# Search among crystals that contain niobium for a target formation energy

Of 14 crystals that contain niobium, which reaches a formation energy of -1.768 eV/atom, within 0.100 eV/atom? Calculations with PBEsol in VASP 6.6.1 answer this, one candidate at a time. The mean nearest-neighbour distance of each candidate, known from earlier calculations, is listed below.

<table>
<tr><th>candidate</th><th>structure</th><th>mean nearest-neighbour distance (Å)</th></tr>
<tr><td>NbAl2SbO8</td><td>Cm</td><td>1.860</td></tr>
<tr><td>LaScNb2O8</td><td>Cm</td><td>1.966</td></tr>
<tr><td>NbNO</td><td>I4_1md</td><td>1.935</td></tr>
<tr><td>TaNbSi4</td><td>P2</td><td>2.567</td></tr>
<tr><td>TaNb2N3</td><td>P3m1</td><td>1.971</td></tr>
<tr><td>Ba3Nb2SnO9</td><td>P-3m1</td><td>2.170</td></tr>
<tr><td>TiNbMo2</td><td>Cmmm</td><td>2.688</td></tr>
<tr><td>Nb2CN</td><td>Pmmn</td><td>2.182</td></tr>
<tr><td>HfTaNb2C2</td><td>P3m1</td><td>2.194</td></tr>
<tr><td>Ta3Nb2Ru5</td><td>P4/mmm</td><td>2.700</td></tr>
<tr><td>HfNbW2C4</td><td>Pmm2</td><td>2.189</td></tr>
<tr><td>Nb3Cu</td><td>Cu3Au type</td><td>2.833</td></tr>
<tr><td>Li2NbBiO6</td><td>P4/m</td><td>2.067</td></tr>
<tr><td>Nb2O5</td><td>Cmcm</td><td>1.872</td></tr>
</table>

The choice is guided by earlier results for crystals that contain niobium: a larger mean nearest-neighbour distance usually comes with a higher formation energy.

For NbAl2SbO8, the first candidate, the formation energy is -2.522 eV/atom. The value lies below the target, so Li2NbBiO6 is chosen for its larger mean nearest-neighbour distance, 2.067 Å. It yields -1.822 eV/atom. This meets the target within the tolerance, so the search ends here with this crystal.